# Selection among crystals that contain titanium by refractive index

Problem: from 17 crystals that contain titanium, find a crystal with a refractive index of 2.090 (tolerance 0.080). The refractive index is computed with LDA in VASP for one candidate at a time. The table below gives the band gap of every candidate, taken from earlier calculations.

```
candidate         structure  band gap (eV)
Sr2TiSnO6              I4/m            3.2
Sr2ZrTiO6             Fm-3m            2.4
SrTiO3                 P4mm            1.8
TiO2               P4_2/nmc            2.3
ZrTiPb2O6              I4mm            2.1
SrCaTi2O6             I-42m            2.2
TiPtSi         half-Heusler            0.9
SrTiO3     cubic perovskite            1.8
SrTiO3               I4/mcm            1.9
TiPtGe         half-Heusler            0.9
MgTiO3                 P4mm            2.8
ZrTi3O8                P2/m            2.0
ZrHf2TiO8             P-42m            3.4
Sr2HfTiO6              P4mm            2.5
ZrTiSn2O6              P4mm            0.8
Ba2HfTiO6              P4mm            2.5
CaTiO3               I4/mcm            2.3
```

For crystals that contain titanium, earlier results suggest that a larger band gap usually comes with a lower refractive index, so the choice follows that trend. For SrCaTi2O6, chosen first, the result is 2.525. The value is too high. Moving to a larger band gap, we calculate MgTiO3, whose band gap is 2.8 eV, and obtain 2.092. This crystal is the one sought, and the search ends.